## Selecting among crystals that contain sulfur by density of states near the Fermi level

The aim here is to find which of 11 crystals that contain sulfur has a density of states near the Fermi level of 0.66 states/eV per atom within 0.02 states/eV per atom, calculating the density of states near the Fermi level with PBEsol in GPAW 26.7.0 for one candidate at a time. The geometries were taken from an earlier relaxation with rev-vdW-DF2. The mean atomic mass, already known for each candidate, is listed in the following table.

| candidate | mean atomic mass (u) |
|---|---|
| HfVSe2S2 (P-3m1) | 75.25 |
| TaWTe3S (P3m1) | 129.94 |
| Zn4Se3S (Pmm2) | 66.31 |
| VPt2Se3S3 (P3m1) | 86.02 |
| FeReSe2S2 (P3m1) | 77.35 |
| ReSnSe2S2 (P3m1) | 87.83 |
| ReSnSeS3 (P3m1) | 80.01 |
| WPbSeS3 (P3m1) | 94.37 |
| CdSiS2 (P-6m2) | 51.15 |
| MoSnS4 (P3m1) | 57.15 |
| VWSe3S (P3m1) | 83.96 |

Earlier results for crystals that contain sulfur show that those with a higher mean atomic mass mostly have a higher density of states near the Fermi level, and this guided the choice of candidates.

1. Starting with MoSnS4, the calculation yields 0.22 states/eV per atom.
2. As the result falls short of the target, WPbSeS3, with a higher mean atomic mass of 94.37 u, is calculated next and gives 0.66 states/eV per atom.

This crystal meets the target within the tolerance and ends the search.